### Determining the share of P replaced by As needed for a given band gap of CdGeP2 (I-42d)

Here the aim is to adjust the share of P replaced by As until the band gap of CdGeP2 (I-42d) comes within 0.1 eV of 1.9 eV. Each run is a calculation with HISS in the unnamed code. In the present case, a calculation can be run at 0, 25, 50, 75 and 100 % only.

At 0 %, the calculated value is 2.3 eV. Since the first run sat at the edge of the available settings and its value was too high, the remaining settings all lie on one side. Of these, 25 % is tried next and gives 1.9 eV. This lies within the tolerance, and we stop the search at this point.